### Finding a crystal with a target maximum zone-centre phonon frequency without LO shift among crystals of space group P-4m2

Among 15 crystals of space group P-4m2, we search for one with a maximum zone-centre phonon frequency without LO shift of 372.9 cm⁻¹, within 20.0 cm⁻¹, calculating each candidate in turn with PBE in VASP 6.6.1.

Earlier work has calculated the volume per atom for all candidates. The table lists them.

| candidate | volume per atom (Å³) |
|---|---|
| Be2TeS | 18.40 |
| Hg2TeSe | 33.77 |
| Mg2TeS | 28.25 |
| Cd2TeS | 30.89 |
| In4AsP3 | 27.20 |
| AlGaIn2Sb4 | 33.23 |
| TaInN2F2 | 11.95 |
| GaIn3Bi2As2 | 33.10 |
| Ga4AsP3 | 21.53 |
| Al4AsP3 | 21.50 |
| Si3Ge4Sn | 23.69 |
| WSiC2 | 11.95 |
| InAuP2 | 23.06 |
| AlInAs2 | 26.35 |
| InBN2 | 10.19 |

Earlier results for crystals of space group P-4m2 show that those with a larger volume per atom mostly have a lower maximum zone-centre phonon frequency without LO shift. This trend guides the choice of candidates. For AlGaIn2Sb4, the first candidate, the calculation returns 299.7 cm⁻¹. Since the value lies below the target, we choose Cd2TeS for its smaller volume per atom, 30.89 Å³. Its result is 218.3 cm⁻¹. Against expectation, Cd2TeS takes the result further from the target. The volume per atom clearly does not settle everything, and the search goes on. Since the value lies below the target, we choose AlInAs2 for its smaller volume per atom, 26.35 Å³. Its result is 336.6 cm⁻¹. The last two results, joined by a straight line, suggest a volume per atom of about 24.96 Å³. Among those left, Si3Ge4Sn (23.69 Å³) fits best. Its result is 381.0 cm⁻¹. This crystal fits the target, and the search finishes after four runs.